### Selecting a crystal with a set band gap from crystals that contain nitrogen

Which of 10 crystals that contain nitrogen has a band gap of 2.8 eV, within 0.1 eV? Candidates are calculated one at a time with PBEsol in VASP 6.6.1. From earlier calculations, the candidates have the following values of mean nearest-neighbour distance:

```
candidate,structure,mean nearest-neighbour distance (Å)
Zr4In2CN,P-3m1,2.48
YAl2InN4,Pmmm,2.22
Al5In3Sb4P2N2,Cm,2.28
YSc4Ga2N7,Cm,2.12
HfTiV2N4,Pmm2,2.06
YSc2AlN4,P2/m,2.21
Ga5BN6,R3,1.78
Si4GeSnN8,Pm,1.76
YScN2,R3m,2.13
ThLi2N2,P-3,2.11
```

For crystals that contain nitrogen, the band gap is mostly smaller where the mean nearest-neighbour distance is larger, according to earlier results. The next candidate is chosen on this basis.

Starting with Ga5BN6, the result is 2.4 eV.

This is too low, so the next candidate has a smaller mean nearest-neighbour distance: Si4GeSnN8, with 1.76 Å. It gives 2.7 eV.

This is the crystal being looked for. The search ends after two runs.